Finding a wanted electron affinity among films that contain calcium

Aim: among 8 films that contain calcium, find one with an electron affinity of 3.650 eV, within 0.090 eV. Candidates are calculated one by one with PBE in Quantum ESPRESSO. Before these calculations, the crystal structures had been relaxed with PBEsol. From earlier calculations, the candidates have the following band gaps:

| candidate | crystal structure | film | band gap (eV) |
|---|---|---|---|
| CaO(001) | rock salt | 14.3 Å | 2.951 |
| CaMg2Bi2(11-20) | P-3m1 | 9.5 Å | 0.639 |
| CaPbTeSe(11-20) | – | 9 Å, Se at the surface | 1.489 |
| CaYAsS(110) | P4/mmm | 11.4 Å | 0.321 |
| CaZn2Sb2(11-20) | P-3m1 | 8.8 Å | 0.742 |
| Ca2OsH6(111) | Fm-3m | 16.5 Å | 2.630 |
| CaPbTe2(11-20) | – | 9 Å, Te at the surface | 1.438 |
| Ca4Sb2Se(11-20) | P-6m2 | 12.4 Å | 0.877 |

Since a larger band gap has mostly meant a smaller electron affinity for films that contain calcium in earlier results, the next candidate is picked by its band gap.

First up is CaMg2Bi2(11-20), at 3.424 eV. Since the result falls short of the target, the next candidate is chosen with a smaller band gap. This is CaYAsS(110), with a band gap of 0.321 eV, and its calculation yields 3.619 eV. With this result the search has found its crystal, after two runs.